### Finding a crystal of the desired formation energy among crystals of space group P-3m1

The search covered 12 crystals of space group P-3m1, and the aim was a formation energy of -0.8455 eV/atom, within 0.0700 eV/atom. The formation energy was obtained for each candidate in turn with LDA in SIESTA.

The table below lists the mean nearest-neighbour distance of the candidates, taken from earlier calculations.

\begin{tabular}{lr}
\hline
candidate & mean nearest-neighbour distance (Å) \\
\hline
ZrTiS4 & 2.470 \\
Pt2Bi2Te5 & 2.856 \\
YAl5N6 & 2.066 \\
Ge2Bi2Se5 & 2.828 \\
In3Cu2 & 2.681 \\
TiAl5 & 2.781 \\
Ga2Ge2Se5 & 2.637 \\
Bi2SbS3 & 2.895 \\
W2MoO9 & 1.890 \\
GaAg2BiO4 & 2.080 \\
Pt2TeSe3 & 2.573 \\
TaSn2S6 & 2.528 \\
\hline
\end{tabular}

In choosing among the candidates, use was made of earlier results for crystals of space group P-3m1: those with a larger mean nearest-neighbour distance had mostly shown a higher formation energy.

Starting with Bi2SbS3, the calculation gave -0.2498 eV/atom.

The result exceeded the target, and a candidate with a smaller mean nearest-neighbour distance was chosen, Ga2Ge2Se5 at 2.637 Å. This gave -0.3766 eV/atom.

This was too high, so a crystal with a smaller mean nearest-neighbour distance was taken next: ZrTiS4, whose mean nearest-neighbour distance was 2.470 Å. It gave -1.6741 eV/atom.

By a linear estimate through the last two results, the target lay at a mean nearest-neighbour distance of about 2.577 Å. Of those not yet calculated, Pt2TeSe3, at 2.573 Å, came closest. It gave -0.2949 eV/atom.

A linear estimate from the last two results placed the target near a mean nearest-neighbour distance of 2.532 Å. The closest remaining candidate was TaSn2S6, with 2.528 Å, which gave -0.8329 eV/atom.

This crystal matched the target, and the search was complete after five runs.